**How the pressure was adjusted to set the volume per atom of Ni (I4/mmm)**

For Ni (I4/mmm), we looked for the pressure at which the volume per atom was 9.97 Å³, give or take 0.02 Å³. We ran LDA in VASP at one setting after another. We restricted ourselves to 0, 2, 4 and 8 GPa, because no calculations could be carried out at any other setting.

The first run, at 0 GPa, gave 10.14 Å³. We were too high at this stage. Since pressure lowers the volume per atom, we moved to 4 GPa, on the side that should correct this. That run gave 9.98 Å³. That result fell within the tolerance of the target, and we ended the search after two runs.